## Finding a crystal with a target density among crystals of space group Pm-3n

The aim was to find, among 11 crystals of space group Pm-3n, a crystal whose density is 10.055 g/cm³ to within 0.400 g/cm³. Each candidate was calculated separately using EAM in LAMMPS.

Below, the candidates are listed with their mean atomic mass, known in advance.

```
candidate  mean atomic mass (u)
TiMo3                      83.9
PtMo3                     120.7
Ta3Au                     185.0
Al3Pt                      69.0
Ta3Pt                     184.5
AgMo3                      98.9
Ta                        180.9
PtW3                      186.7
TaMo3                     117.2
TaW3                      183.1
ReW3                      184.4
```

Among crystals of space group Pm-3n, a higher mean atomic mass has generally gone together with a higher density in earlier results. The selection here is guided accordingly.

1. Starting with PtMo3, the result is 12.502 g/cm³.
2. The value is too high. Moving to a lower mean atomic mass, the next candidate was TiMo3, with 83.9 u, and it gave 8.523 g/cm³.
3. A linear estimate from the last two points places the target near a mean atomic mass of 98.1 u. The closest remaining candidate is AgMo3, at 98.9 u, which yielded 9.911 g/cm³.

The target is met by AgMo3, with 9.911 g/cm³. In total, three runs were needed.